The question here is which of 15 crystals that contain selenium has a band gap of 4.81 eV, within 0.10 eV. The band gap is calculated with r2SCAN in the unnamed plane-wave code, one candidate at a time.

For every candidate the mean atomic mass is already available, as shown in the following table.

| candidate | mean atomic mass (u) |
|---|---|
| SeF4 (P2_12_12_1) | 31 |
| MgCdSe2 (R-3m) | 74 |
| Mg3CdSe4 (I4/mmm) | 63 |
| Sb2Se3 (Pnma) | 96 |
| InSe2 (rutile) | 91 |
| ZnSe (zinc blende) | 72 |
| TeSe3 (Cu3Au type) | 91 |
| Ca2SeO (R-3m) | 44 |
| As2Se (I4_1/amd) | 76 |
| CaSe (P6_3/mmc) | 60 |
| MgSe (wurtzite) | 52 |
| Cu2ZnSnSe4 (I-4) | 78 |
| SnSe (CsCl type) | 99 |
| GaSe (P-6m2) | 74 |
| Bi2Se3 (R-3m) | 131 |

The choice was guided by earlier results for crystals that contain selenium, where those with a higher mean atomic mass mostly had a smaller band gap.

First came Sb2Se3. Its band gap came out at 1.18 eV. Too low, so the search moved to a lower mean atomic mass. The next candidate, SeF4 with 31 u, gave 4.84 eV. Since that is close enough to 4.81 eV, this crystal is the one the search was meant to find, and the search ends after two runs.